To find which of 12 crystals of three elements has a c-axis lattice thermal conductivity at 300 K of 29.16 W/(m K), within 1.00 W/(m K), we run PET-MAD-S 1.6 calculations in UPET 0.3.1 on one candidate at a time.

This table lists the known mean atomic mass of each candidate.

| candidate | structure | mean atomic mass (u) |
|---|---|---|
| Ga2BAs3 | I-4m2 | 62.5 |
| Li2HfN2 | P-3m1 | 44.1 |
| LiNbS2 | P6_3/mmc | 41.0 |
| BaMg2As2 | P-3m1 | 67.2 |
| Cd2SeS | P-4m2 | 84.0 |
| MgZnO2 | R3m | 30.4 |
| Zn5Cd2Te7 | R3m | 103.2 |
| CuScO2 | P6_3/mmc | 35.1 |
| Al4AsP3 | R3m | 34.5 |
| LiBO2 | I-42d | 12.4 |
| Ge2SnN4 | R3m | 45.7 |
| Al3Ga2Sb5 | I-4m2 | 82.9 |

In earlier results for crystals of three elements, the c-axis lattice thermal conductivity at 300 K mostly falls as the mean atomic mass rises, so a higher mean atomic mass points to a lower c-axis lattice thermal conductivity at 300 K. This guides our choice.

1. The calculation for Cd2SeS, the first candidate, gives 9.44 W/(m K).
2. The result is below the target, so we move to a lower mean atomic mass. The crystal LiNbS2, at 41.0 u, gives 3.35 W/(m K).
3. LiNbS2 does not follow the rule of thumb, since its result is further from the target. So mean atomic mass is only a rough guide, and the search continues. Since the value is too low, the next candidate has a lower mean atomic mass: LiBO2 with 12.4 u, giving 28.85 W/(m K).

That is close enough to the target of 29.16 W/(m K), so this crystal is the answer.